**Films that contain zirconium: screening for a given electron affinity**

Which of these 11 films that contain zirconium has an electron affinity of 2.8 eV, within 0.1 eV? I calculated the electron affinity with PBEsol in GPAW, one candidate at a time.

I collected the band gap of the candidates from earlier calculations in this table:

\begin{tabular}{lrrr}
\hline
candidate & crystal structure & film & band gap (eV) \\
\hline
ZrHfO4(100) & I-4m2 & 4.0 Å & 4.5 \\
ZrNF(110) & half-Heusler & 5.5 Å & 2.5 \\
ZrCoBi(110) & half-Heusler & 8.7 Å & 0.2 \\
CaSc2ZrO6(010) & P2\_1/c & 5.1 Å & 3.4 \\
ZrSiO4(110) & F-43m & 8.8 Å & 1.1 \\
SrZrBi2(11-20) & R-3m & 4.3 Å & 0.7 \\
ZrHfS4(010) & P2\_1/c & 12.5 Å & 0.9 \\
ZrSiC2(11-20) & P6\_3mc & 5.0 Å & 0.2 \\
Ba2ZrS4(100) & I4/mmm & 4.9 Å & 1.7 \\
ZrTiO4(010) & P2\_1/m & 5.8 Å & 4.1 \\
ZrO2(110) & I4\_1/amd & 8.5 Å & 3.6 \\
\hline
\end{tabular}

In earlier results for films that contain zirconium, the electron affinity is mostly smaller when the band gap is larger. This trend guides the choice.

The first candidate is ZrSiO4(110), and its electron affinity comes out as 4.8 eV. Since the result is above the target, I picked ZrTiO4(010), with a larger band gap of 4.1 eV. Its result is 3.5 eV. To bring the value down I chose ZrHfO4(100), with a larger band gap (4.5 eV). It gives 2.9 eV. This crystal is the match, and the search is finished after three runs.